## Finding a crystal with a wanted density among crystals of space group Imm2 that contain nitrogen

Using PET-OMAD-S in UPET, I calculated the density for one candidate at a time, to find which of 12 crystals of space group Imm2 that contain nitrogen reaches 6.7 g/cm³ within 0.2 g/cm³. The table below lists the mean atomic mass of each candidate, which was known beforehand:

| candidate | mean atomic mass (u) |
|---|---|
| GaIn2N3 | 56.9 |
| LuScAlN3 | 48.2 |
| MgZnW2N4 | 64.2 |
| TaNbN2 | 75.5 |
| Zr4HfCN4 | 61.1 |
| AlGaInN3 | 42.3 |
| Nb5V2C3N4 | 47.0 |
| AlGa2In2N5 | 46.6 |
| Ga3In2As3N2 | 69.2 |
| Si2GeSn3N8 | 42.6 |
| Al3PN2 | 23.3 |
| Al2GaSb2N | 63.5 |

In earlier results for crystals of space group Imm2 that contain nitrogen, the mean atomic masses and densities mostly rise together, a higher mean atomic mass going with a higher density. I used this when choosing among the candidates. The search began with MgZnW2N4, which gave 11.0 g/cm³. Since this exceeds the target, I turned to a crystal with a lower mean atomic mass, namely AlGaInN3 (42.3 u), and obtained 5.7 g/cm³. Joining the last two results by a straight line suggests a mean atomic mass of about 46.4 u. I took AlGa2In2N5 (46.6 u), the nearest of those left, and obtained 6.1 g/cm³. A linear estimate from the last two results gives a mean atomic mass of about 53.1 u. The closest remaining candidate is GaIn2N3, with 56.9 u, which gave 6.7 g/cm³. The search can stop here, as this crystal matches the target value, 6.7 g/cm³.